A density of 5.46 g/cm³ is wanted, within 0.20 g/cm³. The candidates are 13 crystals of four elements. Each is calculated in turn, with PBEsol in VASP 6.6.1.

For each candidate, the mean atomic mass is known in advance. The values are as follows.

| candidate | structure | mean atomic mass (u) |
|---|---|---|
| Ti3GeSnC3 | P4/mmm | 46.37 |
| ScAlCd4O7 | P6_3/mmc | 48.74 |
| Ba3TiMoO8 | R3m | 52.60 |
| MnFeNiPd | Pmm2 | 68.97 |
| InSb3Se2O4 | Amm2 | 70.20 |
| CsScNb2O7 | P4/mmm | 43.24 |
| Cu3Au3Sn5Sb | P3m1 | 124.74 |
| NaScRu2O6 | I-42m | 36.61 |
| LiZnAlF6 | P312 | 23.70 |
| Cd6TeSeS4 | P3m1 | 84.11 |
| In3Ni6CuAg2 | P-6m2 | 81.33 |
| ZnCdHg10Te12 | P1 | 154.79 |
| Pd3PtSiGe3 | Pm | 95.04 |

The choice is guided by earlier results for crystals of four elements. In these, a higher mean atomic mass mostly went with a higher density.

1. First, MnFeNiPd is calculated. The result is 9.19 g/cm³.
2. The result is too high. A lower mean atomic mass is therefore sought. LiZnAlF6 is chosen (23.70 u), and it gives 3.91 g/cm³.
3. A linear estimate points to a mean atomic mass of about 36.99 u. Among the remaining crystals, NaScRu2O6 is closest (36.61 u). For it, 5.59 g/cm³ is found.

With this crystal, the search is complete after three runs.